This search looked among 16 crystals of space group P3m1 that contain selenium for one with a formation energy of -0.603 eV/atom, within 0.020 eV/atom. Candidates were calculated one after another using PBE in Quantum ESPRESSO. Known values of mean atomic mass for the candidates are listed below.

```json
[
  {"candidate": "ZnCd5SeS5", "mean atomic mass (u)": 72},
  {"candidate": "Cd2TeSe", "mean atomic mass (u)": 108},
  {"candidate": "MgHgSe2", "mean atomic mass (u)": 96},
  {"candidate": "MgCd2SeS2", "mean atomic mass (u)": 65},
  {"candidate": "Zn3HgTe2Se2", "mean atomic mass (u)": 101},
  {"candidate": "Cd6TeSe4S", "mean atomic mass (u)": 96},
  {"candidate": "ZnCdHgSe3", "mean atomic mass (u)": 103},
  {"candidate": "Mn2Cd2Te3Se", "mean atomic mass (u)": 100},
  {"candidate": "Zn5HgTe4Se2", "mean atomic mass (u)": 100},
  {"candidate": "Hg6TeSe4S", "mean atomic mass (u)": 140},
  {"candidate": "Zn6TeSe4S", "mean atomic mass (u)": 72},
  {"candidate": "Cd3Se2S", "mean atomic mass (u)": 88},
  {"candidate": "ZnCd2TeSe2", "mean atomic mass (u)": 96},
  {"candidate": "MgCd3Se2S2", "mean atomic mass (u)": 73},
  {"candidate": "ZnPb2SeS2", "mean atomic mass (u)": 104},
  {"candidate": "Cd8TeSe7", "mean atomic mass (u)": 99}
]
```

Candidates were chosen using a trend seen in earlier results for crystals of space group P3m1 that contain selenium, where a higher mean atomic mass mostly came with a higher formation energy.

The first candidate was MgCd3Se2S2, with a formation energy of -0.784 eV/atom.

Being too low, this pointed to a crystal with a higher mean atomic mass. The choice was Cd3Se2S, with 88 u, and it gave -0.619 eV/atom.

With this, the crystal matching -0.603 eV/atom had been found, after two runs.